Our goal was a transverse strain of 0.76 %, within 0.07 %, for Zn5SeS4 (R3m). The question was which strain along [0001] under uniaxial stress gave this, and we found out by calculation with Stillinger-Weber in LAMMPS. We could only run calculations at -2, -1, +1 and +2 %, so we limited the search to these settings.

At -1 %, the first calculation gave 0.36 %. We were too low at this stage. Since a crystal that is stretched in one direction usually shrinks across it, we moved to -2 %, on the side that should correct this. That run gave 0.75 %. This met the target of 0.76 % within the tolerance, so we stopped.